The task is to find, among 10 crystals of three elements, a crystal with a band gap of 1.37 eV within 0.20 eV. We calculate one candidate after another with r2SCAN+D3(BJ), using the unnamed plane-wave code.

Each candidate's formation energy is known from earlier calculations. The values are as follows.

| candidate | formation energy (eV/atom) |
|---|---|
| Hf3SnO8 (Immm) | −3.306 |
| K3In3Bi2 (P-6m2) | −0.146 |
| LiNbO3 (R-3) | −2.784 |
| Al2TeSe2 (R-3m) | −0.734 |
| YAl3O6 (R3) | −3.416 |
| BiTeF (P6_3mc) | −1.206 |
| HfSiSe4 (I4_1/amd) | −0.851 |
| Zr2SiGe (Pmn2_1) | −0.969 |
| Ca3V2O8 (C2/m) | −3.104 |
| Y2Zr2O7 (Fd-3m) | −3.827 |

Among crystals of three elements, a higher formation energy mostly goes with a smaller band gap, according to earlier results. This guides which candidate I pick next.

The first candidate is Al2TeSe2, and its band gap is 0.00 eV.

Because the result is too low, we move to a lower formation energy and choose BiTeF (−1.206 eV/atom). Its result is 1.32 eV.

That is close enough to 1.37 eV, and the search ends with this crystal.